At which strain along [110] under uniaxial stress does the volume per atom of Al7NiPt2Ru4 (P4mm) reach 13.17 Å³, within 0.02 Å³? Calculations with r2SCAN in VASP answer this. Calculations are available only at the following settings: -2.4, -1.2, 0, +1.2 and +2.4 %.

Starting at 0 %, the run gives 13.33 Å³. The value so far is too high. Since stretching a crystal usually gives it more volume, the next run moves to -2.4 %, which gives 13.18 Å³. This lies within the tolerance of the target, so the search ends after two runs.